For CdTe (zinc blende), the goal is a mean nearest-neighbour distance of 2.707 Å, with a tolerance of 0.006 Å. The setting to vary is the pressure, and each run is a Stillinger-Weber calculation in LAMMPS. The available runs cover 0, 1, 2 and 4 GPa and nothing in between.

At 0 GPa, the first calculation yields 2.817 Å. The value so far is too high. Since pressure usually brings the atoms closer together, the next setting to try is 2 GPa, which gives 2.757 Å. Drawing a straight line through the last two points puts the target near 3.7 GPa. The closest setting we can use is 4 GPa, and it yields 2.707 Å. The value meets the target of 2.707 Å within the tolerance. The search is complete after three runs.